# Target density: a search among crystals that contain antimony

Target: a density of 7.317 g/cm³, within 0.100 g/cm³, among 11 crystals that contain antimony. Candidates are calculated sequentially with PBE in VASP. The mean atomic mass of each candidate is already known and is listed below.

```
candidate,structure,mean atomic mass (u)
Li2BiSbO4,Pmma,51.08
LaYScSbO6,R3,49.05
Sr2NbSbO6,Pmm2,48.59
Ga6SbAs2P3,C2,65.24
Cu2Au4Pd3Sb3,P3m1,133.29
TiZnSbN,P3m1,62.25
MgSbF5,P2_1/c,34.44
GeSnSb2Te5,Cm,119.21
SrHfSb2Te2,P4mm,127.47
Ga2In2Sb3As,R3m,101.16
B5SbN6,P3m1,21.65
```

The choice of candidate is guided by earlier results for crystals that contain antimony: in these, the mean atomic mass and density mostly rise together, so a higher mean atomic mass points to a higher density.

For the first candidate, TiZnSbN, the result is 5.820 g/cm³. The last result is short of the target, so the search moves to Ga2In2Sb3As, which has a higher mean atomic mass (101.16 u). It returns 5.326 g/cm³. The result for Ga2In2Sb3As moved away from the target, contrary to the rule of thumb, so the mean atomic mass does not determine the outcome on its own. The search continues. Since the value is too low, Cu2Au4Pd3Sb3 is tried next because of its higher mean atomic mass of 133.29 u. Its result is 10.526 g/cm³. A linear estimate from the last two results suggests a mean atomic mass of roughly 113.46 u. The nearest remaining candidate is GeSnSb2Te5, at 119.21 u, which yields 5.937 g/cm³. Drawing a straight line through the two most recent results points to a mean atomic mass near 123.44 u. We therefore try SrHfSb2Te2 (127.47 u) and obtain 7.325 g/cm³. With this result inside the tolerance, the crystal sought has been found.